Screening films with (10-10) faces that contain manganese by their surface energy

Out of 10 films with (10-10) faces that contain manganese, we look for a crystal whose surface energy comes to 1.747 J/m², allowing 0.060 J/m². Its surface energy is computed candidate by candidate with PET-OMat-S in UPET. From earlier calculations, we know the mean nearest-neighbour distance of each candidate. The values are collected in the table below.

| candidate | crystal structure | film | mean nearest-neighbour distance (Å) |
|---|---|---|---|
| MnSb(10-10) | NiAs type | 10.6 Å | 2.704 |
| MnTe(10-10) | NiAs type | 11.0 Å | 2.805 |
| NbMnAs2(10-10) | P-3m1 | 6.2 Å | 2.512 |
| Mn3Ir(10-10) | P6_3/mmc | 13.3 Å | 2.439 |
| ScMn2(10-10) | P6_3/mmc | 12.6 Å | 2.502 |
| RbMnBr3(10-10) | P6_3/mmc | 19.8 Å | 2.893 |
| MnAl2Si(10-10) | P6_3/mmc | 3.4 Å | 2.246 |
| Mn3CdTe4(10-10) | P-3m1 | 11.0 Å | 2.834 |
| MnInCu4(10-10) | P6_3mc | 8.4 Å | 2.549 |
| NbMn(10-10) | R-3m | 3.5 Å | 2.251 |

The choice of candidates is guided by what earlier results show for films with (10-10) faces that contain manganese, namely that those with a larger mean nearest-neighbour distance mostly have a lower surface energy. The search begins with NbMnAs2(10-10), which yields 0.917 J/m². Being below the target, the result points toward a smaller mean nearest-neighbour distance, so we calculate NbMn(10-10) (2.251 Å) and find 1.789 J/m². This crystal is therefore the one the search was looking for.